The question was which of these 16 crystals of space group Imm2 reaches a minimum direct gap of 0.60 eV, give or take 0.10 eV. I worked through them one by one with WC in SIESTA. I should mention that the geometries were relaxed beforehand with PBEsol.

Here are the candidates with their mean atomic mass, which I had beforehand:

| candidate | mean atomic mass (u) |
|---|---|
| ZnCd2SeS2 | 72.2 |
| Ga5SbAs2P2 | 68.2 |
| Cd3Te2Se | 111.9 |
| CaHfAl2O6 | 36.9 |
| Si5Ge | 35.5 |
| YScInN3 | 48.5 |
| AlGa2Sb2As | 80.8 |
| AlIn2As3 | 80.2 |
| Al5SbAs2P2 | 46.8 |
| ZnCdHgTe3 | 126.9 |
| YScBN3 | 31.1 |
| YScGaN3 | 40.9 |
| BaSrPdO3 | 63.2 |
| Si2GeSn3N8 | 42.6 |
| Na3LiAgBr2Cl3 | 45.0 |
| YScAlN3 | 33.8 |

From what we already know about crystals of space group Imm2, a smaller minimum direct gap usually comes with a higher mean atomic mass. That guided the next pick.

For YScAlN3, my first calculation, I got 1.02 eV.

The result exceeded the target, and a candidate with a higher mean atomic mass was chosen, Na3LiAgBr2Cl3 at 45.0 u. This gave 3.12 eV.

With Na3LiAgBr2Cl3 I ended up further from the target, which the rule of thumb didn't predict. Other factors besides mean atomic mass must matter. I kept going. Since the result exceeds the target, the next candidate has a higher mean atomic mass. We take Cd3Te2Se (111.9 u) and find 0.60 eV.

So this is the crystal I was looking for, and I stopped after three runs.